Calculations with PET-MAD-S 1.6, performed in UPET 0.3.1, are used to determine the biaxial strain in the (001) plane at which the volume per atom of TiTa2Nb2Ru5 (P4/mmm) equals 15.741 Å³ to within 0.020 Å³. Within this study, a crystal can be evaluated at -1.5, 0, +1.5 and +3 % only.

Starting at 0 %, one obtains 15.608 Å³. The result up to this point is too low. Given that stretching a crystal usually gives it more volume, the setting +3 % is examined next. It gives 15.920 Å³. A straight line through the last two results reaches the target at about +1.3 %. The nearest available setting, +1.5 %, gives 15.741 Å³. With this result inside the tolerance, the search is complete after three runs.